For Co5Pd (Amm2), the aim is to locate the biaxial strain in the (001) plane at which the density of states near the Fermi level equals 0.949 states/eV per atom within 0.004 states/eV per atom. The runs below were done with AM05 in SIESTA 5.4.2. The geometries are taken from an earlier relaxation carried out with PBEsol. For this question the available runs cover -1.5, 0, +1.5 and +3 % only.

The first run, at 0 %, gives 0.961 states/eV per atom. The value lies above the target. With only one point it is unclear in which direction to move, so the next run is at -1.5 %. It gives 0.951 states/eV per atom. The result lies within the allowed deviation from the target, so the search ends after two runs.